The question here is at which biaxial strain in the (0001) plane the density of GeSb2Te4 (R-3m) reaches 6.441 g/cm³, within 0.008 g/cm³. It is answered with PBEsol calculations in CP2K 2026.2. Calculations for this entry are available only at 0, +1.5, +3 and +4.5 %.

A first calculation at 0 % returns 6.566 g/cm³. So far the result is too high. It is known that stretching a crystal usually lowers its density, so +3 % is the natural next step, and it gives 6.467 g/cm³. The last step went the right way but not far enough, so the next run is at +4.5 %, further on, and gives 6.426 g/cm³. The search ends without a setting inside the tolerance. The target of 6.441 g/cm³ lies between the results for +3 % and +4.5 %, which are neighbours among the available settings, but both miss it. The closest is +4.5 %, with 6.426 g/cm³. Interpolating linearly between them places the target at roughly +4.0 %.